Among 9 crystals that contain zirconium, the one with a minimum direct gap of 3.107 eV, within 0.100 eV, is sought. The minimum direct gap is calculated with r2SCAN in VASP 6.6.1 for one candidate at a time.

Values of formation energy from earlier calculations are given for each candidate in the following table.

| candidate | structure | formation energy (eV/atom) |
|---|---|---|
| Ba2ZrO4 | I4/mmm | -3.434 |
| ZrGe3Sn2O9 | Cmmm | -1.585 |
| Ba2ZrTiO6 | Pmm2 | -3.545 |
| Mg2ZrHfO6 | Fm-3m | -2.830 |
| ZrSiO4 | Pmma | -3.192 |
| ZrSi2Ge4SnO16 | Cm | -2.269 |
| Zr3HfS8 | P-43m | -1.582 |
| ZrTiGe2O6 | Pmm2 | -2.389 |
| Zr2HfPb3Se9 | P3m1 | -1.036 |

The choice of candidates is guided by earlier results for crystals that contain zirconium, in which a higher formation energy mostly goes with a smaller minimum direct gap.

The search starts with ZrGe3Sn2O9, which gives 1.989 eV.

The last result falls short of the target. A candidate with a lower formation energy is therefore calculated: ZrTiGe2O6 (-2.389 eV/atom), which yields 2.452 eV.

A linear estimate from the last two results places the target near a formation energy of -3.526 eV/atom. The closest remaining candidate is Ba2ZrTiO6, at -3.545 eV/atom, which yields 3.158 eV.

This crystal is therefore accepted as the one looked for, and the search is concluded.